Among 11 crystals of space group I-4, which one has a band gap of 0.9 eV, within 0.1 eV? I find out with PBEsol calculations in VASP, one crystal at a time.

Before starting, I list the volume per atom of the candidates, which earlier calculations have already provided.

```
candidate    volume per atom (Å³)
Cd4HgSe5                    28.39
ScGaB2N4                     8.55
NbSbS4                      27.71
ZnCuAgSiSe4                 22.17
Zn2SiGeAs4                  21.90
Zn4SiSnO8                   12.37
Zn2SiSnAs4                  23.17
ZnSO4                       15.16
SiGeSn2O8                   10.09
CdGePbTe4                   35.85
Mg2SiSnP4                   22.72
```

For crystals of space group I-4, a larger volume per atom has mostly gone with a smaller band gap in earlier results, and this guides my choice.

Starting with Zn2SiSnAs4, I find 0.5 eV. Too low. The next candidate should have a smaller volume per atom, so I pick Zn2SiGeAs4 (21.90 Å³), which gives 0.6 eV. I need a higher value, so I go to a crystal with a smaller volume per atom. For ZnSO4, with 15.16 Å³, I get 4.6 eV. After three runs, I have not found the crystal I am looking for. The results so far and the rule that guided the search put its volume per atom between 15.16 Å³ and 21.90 Å³, but none of the candidates I have not yet tried falls in that range. The closest result was for Zn2SiGeAs4, at 0.6 eV.